The question is which of 15 crystals that contain vanadium has a Sommerfeld coefficient of 1.86 mJ/(K²·mol of atoms), within 0.10 mJ/(K²·mol of atoms). The Sommerfeld coefficient is calculated with PBEsol+DMFT in w2dynamics, one candidate at a time. The geometries are taken from an earlier relaxation carried out with r2SCAN. DMFT describes the paramagnet at 600 K. Earlier calculations have already provided the maximum instantaneous d-shell moment of every candidate, summarised in the table that follows.

| candidate | max. instantaneous moment of a d shell (μB) |
|---|---|
| VGaSe2 (R-3m) | 1.99 |
| Nb2V2Si4As3P (I4mm) | 1.80 |
| VMoN2 (P-6m2) | 1.70 |
| VSi2 (Cmcm) | 1.82 |
| HfTaVN3 (P-6) | 1.72 |
| VB2 (P6/mmm) | 1.76 |
| Ta2VRu2N5 (P-6m2) | 1.68 |
| HfTaV2Ge2 (P4mm) | 1.82 |
| VGeS4 (I4_1md) | 1.84 |
| V2InN (P6_3/mmc) | 1.87 |
| Zr2V2SeS7 (Cm) | 1.93 |
| V8N (P4_2/mnm) | 1.91 |
| TiVN (P4/nmm) | 1.85 |
| VGe3S8 (Immm) | 1.82 |
| VRh6Sb (P4/mmm) | 1.84 |

Earlier results for crystals that contain vanadium show that those with a larger maximum instantaneous d-shell moment mostly have a larger Sommerfeld coefficient, and this guides the choice of candidates.

The crystal V2InN comes first, and its Sommerfeld coefficient turns out to be 2.39 mJ/(K²·mol of atoms).

As the result is too high, the search moves to a smaller maximum instantaneous d-shell moment and takes VGeS4 (1.84 μB), which comes out at 1.93 mJ/(K²·mol of atoms).

This result lies within the tolerance, and the crystal is the one sought.